Which biaxial strain in its plane gives C (single layer) the right maximum zone-centre phonon frequency without LO shift

We want to find the biaxial strain in its plane at which C (single layer) has a maximum zone-centre phonon frequency without LO shift of 1547.00 cm⁻¹, give or take 10.00 cm⁻¹. To get there, we run WC in GPAW. The runs are limited to -1.6, -0.8, 0, +0.8 and +1.6 %, with nothing in between.

First try: −0.8 %, which gives 1636.96 cm⁻¹. We're over the target. To see which way things go, we try 0 %, and that gives 1588.67 cm⁻¹. If you draw a straight line through the last two points, it reaches the target near +0.69 %. So we go to +0.8 %, the closest available, and get 1541.54 cm⁻¹. This result meets the target within the tolerance, and with three runs made, we're finished.